The aim was to find, among 10 crystals that contain titanium, a crystal whose density of states near the Fermi level equals 0.22 states/eV per atom to within 0.05 states/eV per atom. Each candidate was calculated in turn using PBEsol in VASP.

Values of mean nearest-neighbour distance for each candidate, taken from earlier calculations, are listed below.

| candidate | mean nearest-neighbour distance (Å) |
|---|---|
| Ti4V2CN (P-3m1) | 2.251 |
| TiPb2BiO6 (Fm-3m) | 2.159 |
| Ti2Ru (antifluorite) | 2.571 |
| Ti3GaO6 (R3) | 1.959 |
| Ti3CoPd2Ge3 (Amm2) | 2.465 |
| TiSnC2 (R-3m) | 2.238 |
| TiSnS4 (Cmmm) | 2.424 |
| Ti6AlNi (Pm-3) | 2.496 |
| ZrTi2Ni2Si3 (Pm) | 2.374 |
| HfTiCo4Ge4 (Cmmm) | 2.392 |

Earlier data for crystals that contain titanium suggest that the mean nearest-neighbour distance and the density of states near the Fermi level vary together: where the mean nearest-neighbour distance is larger, the density of states near the Fermi level is mostly higher as well. The choice of candidates followed this pattern.

Ti6AlNi was calculated first, with a density of states near the Fermi level of 1.35 states/eV per atom. With the result above the target, the search moved to TiPb2BiO6, whose mean nearest-neighbour distance is smaller at 2.159 Å, and obtained 0.20 states/eV per atom. The target is met by TiPb2BiO6, with a value of 0.20 states/eV per atom, after two runs.